Among 12 crystals that contain arsenic, the goal is an elastic constant C12 of 58 GPa, within 1 GPa. Candidates are calculated individually with PET-OMat-S+D3(BJ) using UPET 0.3.1. Here is the volume per atom for each candidate, taken from earlier calculations:

```
candidate	structure	volume per atom (Å³)
Ga2CdGeAs4	I-42m	24.12
In4AsP2N	R3m	23.68
CdAs2	I4_122	24.98
Al3Ga3As5P	P3m1	22.40
Ga4InAs4P	I-4	23.34
Cs4CdAsP	R3m	45.82
Ga4In4Sb4AsP3	P3m1	27.51
Cd2AsI	R3m	33.04
Ga4InSbAs4	R3m	25.24
In4As3P	R3m	27.81
Al3Ga3AsP5	P3m1	20.65
Al5As2P3	R3m	21.22
```

For crystals that contain arsenic, earlier results show that those with a larger volume per atom mostly have a lower elastic constant C12. That helps decide which candidate to try next.

1. Starting with Cs4CdAsP, the calculated elastic constant C12 is 9 GPa.
2. That is too low, so the next candidate should have a smaller volume per atom: Al3Ga3AsP5, with 20.65 Å³. It gives 58 GPa.

So this is the one, and the search ends after two runs.